Using PBEsol in VASP 6.6.1, we search for the biaxial strain in the (0001) plane at which the density of Si5Sn7 (P3m1) equals 4.94 g/cm³ within 0.01 g/cm³. The available runs cover -3, -2, -1 and 0 %, and no other settings.

The calculation at 0 % comes out at 4.75 g/cm³. So far the value is too low. Since stretching a crystal usually lowers its density, the next run uses −1 %, which gives 4.82 g/cm³. A straight line through the last two runs reaches the target at about −2.7 %. The nearest available setting is −3 %, which gives 4.94 g/cm³. We are within the tolerance now, so the search stops here after three runs.